Search for a wanted shear modulus among crystals with the rock-salt structure

Which of 13 crystals with the rock-salt structure has a shear modulus of 245 GPa, within 9 GPa? To answer this, the shear modulus is calculated with SCAN in VASP 6.6.1 for one candidate after another.

Earlier calculations give the mean nearest-neighbour distance of each candidate, as listed below.

```
candidate	mean nearest-neighbour distance (Å)
VC	2.07
CsI	3.88
InS	2.81
LiF	1.99
TaC	2.22
CdSe	2.84
KI	3.53
ZrC	2.35
ZrN	2.29
InN	2.33
PbTe	3.25
HfN	2.25
NaI	3.21
```

In earlier results for crystals with the rock-salt structure, the mean nearest-neighbour distance and the shear modulus mostly move in opposite directions, so that a larger mean nearest-neighbour distance tends to mean a lower shear modulus. The candidates are picked with this in mind.

Starting with TaC, the calculated shear modulus is 231 GPa.

Since the value is too low, the next choice is VC, with a smaller mean nearest-neighbour distance of 2.07 Å. The result is 249 GPa.

With this result, the search for a crystal near 245 GPa is complete.